The aim of this search is to find the strain along [100] under uniaxial stress at which the uniaxial stress of HfS3 (P2_1/m) reaches -3.905 GPa, within 0.300 GPa. Each setting is checked by a calculation with r2SCAN+D3(BJ) in VASP. The available settings are -3, -1.5, +1.5 and +3 %, and runs at any other setting are not possible.

A first calculation at -1.5 % yields -1.881 GPa. It is known that more stretching needs more tensile stress. With the value so far too high, the workflow continues on the side this indicates and calculates -3 %, which yields -4.080 GPa. This meets the target within the allowed tolerance, and the search ends with two runs in total.